This part of the data set records a search for the strain along [0001] under uniaxial stress that brings the minimum direct gap of GaIn3O6 (R3) to 1.20 eV, to within 0.01 eV, using calculations with PBE in Quantum ESPRESSO. Runs can be carried out at -2.4, -1.2, 0, +1.2 and +2.4 % and at no other settings.

Starting at 0 %, the value obtained is 1.32 eV. This is too high, and a single run does not show which way to move, so a second run is made at +2.4 %, which gives 1.20 eV. As this lies within the tolerance of the target, the search ended at this point.